**Selecting a crystal by band gap from among crystals of three elements**

This workflow searches 12 crystals of three elements for a band gap of 5.20 eV, accepting results within 0.20 eV. Each candidate is calculated in turn with HISS in the unnamed code. Values of mean nearest-neighbour distance from earlier calculations are available for all candidates:

| candidate | mean nearest-neighbour distance (Å) |
|---|---|
| LiNbO3 (R3c) | 1.90 |
| ScIn3N4 (P-43m) | 2.11 |
| HfSnO4 (Cmmm) | 2.05 |
| V12Al3Sn (Fm-3) | 2.47 |
| Ga4Sb3P (P-43m) | 2.50 |
| Be4CdTe5 (I-4m2) | 2.48 |
| ZrVO4 (Pc) | 1.88 |
| NiSiGe (P4/nmm) | 2.36 |
| Pb2TeS (Pmmm) | 3.04 |
| PdPtSi4 (Fdd2) | 2.38 |
| LaAgO2 (P6_3/mmc) | 2.14 |
| Mg2Sc6O (Fm-3m) | 2.44 |

Among crystals of three elements, a larger mean nearest-neighbour distance has mostly gone with a smaller band gap in earlier results. The search uses this to decide which candidate to try.

1. The search starts with Mg2Sc6O. Its band gap comes out at 0.00 eV.
2. As the value falls short of the target, a crystal with a smaller mean nearest-neighbour distance is chosen next. This is LiNbO3, at 1.90 Å, and the result is 5.90 eV.
3. Too high. The next choice is HfSnO4, whose mean nearest-neighbour distance of 2.05 Å is larger, and it yields 5.28 eV.

This crystal meets the target of 5.20 eV, which concludes the search after three runs.